### Thickness of a hydrogen-capped film with (001) faces as a means to set the electron affinity of Sn (diamond)

The question is at which thickness of a hydrogen-capped film with (001) faces the electron affinity of Sn (diamond) reaches 4.2 eV, within 0.1 eV. Calculations with revPBE in SIESTA 5.4.2 answer it. The available runs are limited to 5, 6.6, 8.3 and 10 Å.

The first setting is 5 Å. It gives 3.8 eV. The opening run used the extreme setting at one end. Its result was too low. So the search moves inward to 6.6 Å. This gives 4.0 eV. The value moved toward the target but did not reach it. So the next run is at 8.3 Å, further along. It gives 4.2 eV. That is within the tolerance, so no further run is needed.